### Tuning the maximum zone-centre phonon frequency without LO shift of CdBr2 (R-3m) through the biaxial strain in the (0001) plane

Calculations with rev-vdW-DF2 in VASP 6.6.1 locate the biaxial strain in the (0001) plane at which the maximum zone-centre phonon frequency without LO shift of CdBr2 (R-3m) comes to 154 cm⁻¹, accepting a deviation of 1 cm⁻¹. We compute this quantity only at -1.2, 0, +1.2 and +2.4 %.

Starting at +2.4 %, we obtain a value of 148 cm⁻¹.

The search starts at one end of the range, where the value turns out too low. The remaining settings all lie on one side, and the run with +1.2 % returns 154 cm⁻¹. This run satisfies the tolerance and completes the search.